# Solution: a crystal among crystals of space group P2_1/m with a set Debye temperature

The task is to find, among 13 crystals of space group P2_1/m, one whose Debye temperature is 304.55 K to within 10.00 K. Each candidate is calculated separately with PET-OMat-S in UPET 0.3.1. Below, each candidate is listed with its mean atomic mass, which is known beforehand.

| candidate | mean atomic mass (u) |
|---|---|
| PdPtSi2 | 89.42 |
| Y2TiCuO6 | 38.52 |
| Nb2CrMoN2 | 60.30 |
| AgMo | 101.91 |
| MnRuP2 | 54.49 |
| TiIrSi2 | 74.06 |
| Ta4CN | 124.97 |
| Ti2Ni2SiGe | 52.31 |
| NiRuGe2 | 76.26 |
| CoNi2IrSi4 | 60.11 |
| Zr3CN2 | 52.28 |
| CoPdB2 | 46.74 |
| WMoSi4 | 65.36 |

The choice is guided by earlier results for crystals of space group P2_1/m, in which a higher mean atomic mass mostly comes with a lower Debye temperature. The first candidate is NiRuGe2, with a Debye temperature of 348.31 K. To bring the value down, we pick a crystal whose mean atomic mass is higher: PdPtSi2, at 89.42 u. The result is 346.47 K. This is too high, so the next candidate should have a higher mean atomic mass: AgMo, with 101.91 u. It gives 302.24 K. The search is therefore complete after three runs, and this crystal is the answer.